The aim is to find the pressure at which the mean nearest-neighbour distance of Ba2LaRuO6 (P-1) comes to 2.1076 Å, within 0.0030 Å. Calculations with r2SCAN+D3(BJ)-ATM in the unnamed plane-wave code are used for this. Runs may be made at 0, 4, 8 and 16 GPa. No other settings are possible.

The first run, at 0 GPa, gives 2.1544 Å.

It is known that pressure usually brings the atoms closer together. With the current value too high, this points to 4 GPa as the next setting, which gives 2.1347 Å.

Drawing a straight line through the last two results places the target at about 9.5 GPa. The run is made at 8 GPa, the nearest setting, and gives 2.1174 Å.

The direction was correct but the distance insufficient, so 16 GPa is tried next. It yields 2.1000 Å.

Result: no setting found. The target (2.1076 Å) lies between the values from 8 GPa and 16 GPa, two neighbouring settings, and both miss the tolerance. The closest value is 2.1000 Å, from 16 GPa. A linear estimate between them gives about 12.5 GPa.